Locating the pressure that yields a desired density for ZrPbS (P4/nmm)

The aim is a density of 8.60 g/cm³ (tolerance 0.01 g/cm³) for ZrPbS (P4/nmm), to be reached by varying the pressure. Calculations use PBEsol in Quantum ESPRESSO 7.5. Only the settings 0, 0.5, 1 and 1.5 GPa are admissible for the calculations.

A first calculation at 0 GPa returns 8.56 g/cm³. 1 GPa is chosen next because the value is too low and pressure raises the density. This run gives 8.65 g/cm³. The last two results, joined by a straight line, meet the target at roughly 0.44 GPa. At 0.5 GPa, the nearest setting, the calculation yields 8.60 g/cm³. The result is close enough to the target of 8.60 g/cm³, so no further runs are needed.

For reference, each run is listed below in order of execution.

```
pressure (GPa)  density (g/cm³)
0                          8.56
1                          8.65
0.5                        8.60
```